### Which of the films with (11-20) faces reaches the wanted surface energy

Among 9 films with (11-20) faces, one with a surface energy of 1.924 J/m² (tolerance 0.080 J/m²) is wanted. Candidates are calculated singly with PET-MAD-S 1.6 in UPET. For each candidate, the mean nearest-neighbour distance is already known from previous calculations:

| candidate | crystal structure | film | mean nearest-neighbour distance (Å) |
|---|---|---|---|
| Mg2PBr(11-20) | R3m | 16.9 Å | 2.465 |
| HfMoN2(11-20) | P-6m2 | 4.4 Å | 2.097 |
| Al2AsP(11-20) | P3m1 | 9.8 Å | 2.365 |
| Cd2TeSe(11-20) | P3m1 | 11.3 Å | 2.668 |
| GaAgO2(11-20) | R-3m | 4.5 Å | 1.915 |
| NbVN2(11-20) | P-6m2 | 7.2 Å | 2.032 |
| MgHgS2(11-20) | R3m | 8.1 Å | 2.427 |
| Ga3In2As5(11-20) | R3m | 8.2 Å | 2.492 |
| WMo2N3(11-20) | P-6m2 | 7.1 Å | 2.103 |

Previous results for films with (11-20) faces show mean nearest-neighbour distance and surface energy moving in opposite directions in most cases, with a larger mean nearest-neighbour distance usually paired with a lower surface energy. This guides the selection.

Starting with HfMoN2(11-20), we obtain a surface energy of 2.540 J/m². That is too high, so a crystal with a larger mean nearest-neighbour distance comes next: Al2AsP(11-20), with a mean nearest-neighbour distance of 2.365 Å. It gives 0.822 J/m². A straight line through the last two results puts the target at a mean nearest-neighbour distance of about 2.193 Å. Of the remaining candidates, WMo2N3(11-20) comes nearest (2.103 Å) and gives 2.157 J/m². Status: no hit. The results collected so far and the search rule narrow the mean nearest-neighbour distance of the wanted crystal to between 2.103 Å and 2.365 Å. None of the candidates not yet run lies inside this window. The closest value was 2.157 J/m², for WMo2N3(11-20).